## Tuning the minimum direct gap of AlInO3 (P6_3/mmc) by biaxial strain in the (10-10) plane

This section reports on a search for the biaxial strain in the (10-10) plane at which AlInO3 (P6_3/mmc) attains a minimum direct gap of 3.44 eV, with a tolerance of 0.01 eV. All runs use r2SCAN in the unnamed code. The available settings are limited to -1, 0, +1 and +2 %, and calculations at intermediate values are not possible.

The initial run was made at 0 % and produced 3.35 eV. To determine the direction of change, given that the value is too low, a second run was made at +1 %. It produced 3.27 eV. On a straight-line estimate through the last two results, the target lies at about -1.1 %. The next run was therefore made at -1 %, the nearest possible setting, and gave 3.43 eV. The result is within the tolerance, so no further runs are required.